Finding a target band gap among crystals of three elements

I tried to identify which of 8 crystals of three elements has a band gap matching 0.80 eV within 0.07 eV. For this I ran LDA calculations in Quantum ESPRESSO 7.5, one candidate at a time. Before these calculations, I had relaxed the crystal structures with r2SCAN+D3(BJ).

I started from the known mean atomic mass of the candidates, listed below.

| candidate | structure | mean atomic mass (u) |
|---|---|---|
| In2TeSe | P-6m2 | 109.05 |
| Mo4Se3S5 | Cm | 65.08 |
| Ga2SeS | P3m1 | 62.62 |
| HfPtS4 | P2/m | 83.64 |
| Mo2Se3S | Imm2 | 76.81 |
| Zr4Te5S3 | Cm | 91.59 |
| ZrNCl | R-3m | 46.89 |
| ZnGa2S4 | I-42m | 47.58 |

For crystals of three elements, earlier results suggest that the band gap is mostly smaller when the mean atomic mass is higher. I used this rule to pick candidates.

1. I began the search with Ga2SeS and obtained 1.00 eV.
2. This was too high, so I chose a crystal with a higher mean atomic mass next: Mo4Se3S5, whose mean atomic mass is 65.08 u. It gave 0.76 eV.

This crystal matches the target of 0.80 eV within the tolerance, which ended my search.